# Finding the biaxial strain in the (0001) plane at which Al3AsP2 (P3m1) reaches a target maximum zone-centre phonon frequency without LO shift

Which biaxial strain in the (0001) plane gives Al3AsP2 (P3m1) a maximum zone-centre phonon frequency without LO shift of 445.8 cm⁻¹? We accept results within 0.6 cm⁻¹. The calculations use VASP with PBEsol. The choice is limited to -2.4, -1.6, -0.8 and 0 %. A run at a setting in between is not possible.

The first run, at 0 %, gives 433.7 cm⁻¹.

We started at an extreme setting. The value there is too low. This leaves settings on one side only. Next comes -1.6 %, with a result of 441.5 cm⁻¹.

A straight line through the last two runs reaches the target at about -2.48 %. The nearest available setting is -2.4 %. It gives 445.9 cm⁻¹.

The value matches 445.8 cm⁻¹ within the tolerance, and no further run is needed.